### Searching crystals of space group Amm2 for a chosen minimum optical phonon frequency

We are looking for a crystal with a minimum optical phonon frequency of 117.37 cm⁻¹, within 4.00 cm⁻¹, among 10 crystals of space group Amm2. The minimum optical phonon frequency of each candidate is calculated with PET-OMat-S in UPET 0.3.1, one by one.

Previous calculations provide a starting point: the bulk modulus of each candidate, shown here.

| candidate | bulk modulus (GPa) |
|---|---|
| Ti3CoPd2Ge3 | 149.7 |
| MnWSi2 | 199.4 |
| YIrC2 | 170.0 |
| Ni2CuAu3Sn2 | 94.8 |
| Zr3TiN2 | 173.1 |
| WGeO5 | 166.4 |
| ZrTa7Si8 | 163.1 |
| Mn5Fe3Pt8 | 169.0 |
| Ta2W3CN4 | 352.1 |
| TaNb2WP4 | 196.6 |

Among crystals of space group Amm2, a higher bulk modulus has mostly gone together with a higher minimum optical phonon frequency in earlier results. That helps decide which candidate to try.

The search begins with Mn5Fe3Pt8, giving 50.84 cm⁻¹.

The value lies below the target. A crystal with a higher bulk modulus should help, so MnWSi2 (199.4 GPa) is next, giving 182.51 cm⁻¹.

A linear estimate from the last two results points to a bulk modulus near 184.4 GPa. Of those still untested, Zr3TiN2 is closest at 173.1 GPa, and it comes out at 151.39 cm⁻¹.

The result is above the target, so we turn to a crystal with a lower bulk modulus, namely YIrC2 (170.0 GPa), which gives 137.61 cm⁻¹.

Here the search runs out of options. The results and the rule behind the search agree that the bulk modulus should lie between 169.0 GPa and 170.0 GPa, and no candidate we have not yet tried comes within those bounds. For comparison, YIrC2 got closest, at 137.61 cm⁻¹.